At which strain along [010] under uniaxial stress does SiGe2SnO8 (Pm) reach a minimum direct gap of 1.853 eV, within 0.020 eV? PBEsol calculations in GPAW answer this. Only the settings -4.5, -3, -1.5 and 0 % are available for runs.

At 0 %: 1.725 eV.

Since the first run, at an end setting, already gave a value that is too low, only one side is left. Next: -3 %, giving 1.955 eV.

A linear estimate puts the target at about -1.7 %, so -1.5 % is next and gives 1.839 eV.

The result is close enough to 1.853 eV, so the search is complete after three runs.